**Search among sheets that contain gallium for a target band gap**

We set out to find which of 12 sheets that contain gallium has a band gap of 1.66 eV, within 0.05 eV, calculating the band gap with PBE+D3(BJ) in the unnamed code for one candidate at a time. Earlier calculations have already given the mean nearest-neighbour distance for every candidate, and these values are collected in the following table.

```json
[
  {"candidate": "Ga3TlGe4Te4", "form": "single layer", "mean nearest-neighbour distance (Å)": 2.55},
  {"candidate": "GaInSeS", "form": "3 layers", "mean nearest-neighbour distance (Å)": 2.51},
  {"candidate": "GaTeCl", "form": "2 layers", "mean nearest-neighbour distance (Å)": 2.35},
  {"candidate": "GaSe", "form": "turned 180°, Se over Se", "mean nearest-neighbour distance (Å)": 2.46},
  {"candidate": "GaInTeSe", "form": "3 layers", "mean nearest-neighbour distance (Å)": 2.64},
  {"candidate": "GaIn2Se3", "form": "single layer", "mean nearest-neighbour distance (Å)": 2.53},
  {"candidate": "Ga3SeS2", "form": "2 layers", "mean nearest-neighbour distance (Å)": 2.37},
  {"candidate": "Ga6TeSe3S2", "form": "single layer", "mean nearest-neighbour distance (Å)": 2.44},
  {"candidate": "ZnGa2S4", "form": "2 layers", "mean nearest-neighbour distance (Å)": 2.28},
  {"candidate": "GaS", "form": "4 layers", "mean nearest-neighbour distance (Å)": 2.34},
  {"candidate": "AlGa2In3Se3S3", "form": "2 layers", "mean nearest-neighbour distance (Å)": 2.49},
  {"candidate": "Ga3Te2Se", "form": "single layer", "mean nearest-neighbour distance (Å)": 2.52}
]
```

Within sheets that contain gallium, earlier results show the mean nearest-neighbour distance and the band gap moving in opposite directions for the most part, with a larger mean nearest-neighbour distance mostly meaning a smaller band gap, and this informed the order of the search.

For GaInTeSe, the first candidate, the band gap turned out to be 0.67 eV.

That was lower than wanted, so the search continued with GaSe, which has a smaller mean nearest-neighbour distance at 2.46 Å. Its result was 1.67 eV.

The search therefore stopped with this crystal as the one being looked for.